# Matching a required Debye temperature within a set of crystals that contain aluminium

Here the search runs over 14 crystals that contain aluminium. The aim is a Debye temperature of 633.59 K, within 20.00 K, and each candidate is calculated separately with SevenNet-l3i5 in SevenNet. Earlier calculations give the volume per atom of every candidate. These values are collected in the following table.

| candidate | structure | volume per atom (Å³) |
|---|---|---|
| Sc3AlCd2O8 | R-3m | 12.7 |
| Al2Ga4P3N3 | P3m1 | 15.8 |
| Al7Co4NiPt2 | Pm | 12.6 |
| AlSb | zinc blende | 30.3 |
| SrLiAl | P6_3/mmc | 28.3 |
| AlGa5PN5 | Cm | 12.7 |
| Al2O3 | R-3c | 8.8 |
| Al4In4Sb3AsP4 | Cm | 27.3 |
| Sc2AlN3 | R3 | 12.7 |
| AlGa4InN6 | Cm | 12.2 |
| LaAlO3 | cubic perovskite | 11.1 |
| AlTlSb2 | P-4m2 | 34.3 |
| Al2Ga2GeO8 | C2/m | 10.6 |
| TaAl10W | P312 | 15.7 |

For crystals that contain aluminium, previous results indicate that the volume per atom and the Debye temperature tend to move in opposite directions, those with a larger volume per atom mostly having a lower Debye temperature. We use this to pick candidates.

The search starts with Al4In4Sb3AsP4. Its Debye temperature is 268.51 K.

The result lies below the target. We therefore turn to a crystal with a smaller volume per atom, namely Sc3AlCd2O8 (12.7 Å³), and obtain 484.64 K.

To bring the value up, we move to a smaller volume per atom and take Al2Ga2GeO8, at 10.6 Å³. The calculation gives 640.46 K.

This crystal satisfies the search, which ends here after three runs.